The question was at which shear strain between [0001] and [1-100] the minimum direct gap of AlGa5P6 (P3m1) would reach 1.67 eV, within 0.01 eV, and we answered it with PBEsol calculations in VASP. Only the settings 0, +2.25, +4.5 and +6.75 % are admissible for the calculations.

At +4.5 %, the starting point, the calculation gave 1.55 eV. The value so far was too low. One point could not tell us the direction, so a second run at +2.25 % was needed, and it gave 1.61 eV. A straight line through the last two runs reached the target at about 0.0 %. The nearest setting available was 0 %, and it gave 1.67 eV. So we had hit the target within the tolerance and stopped.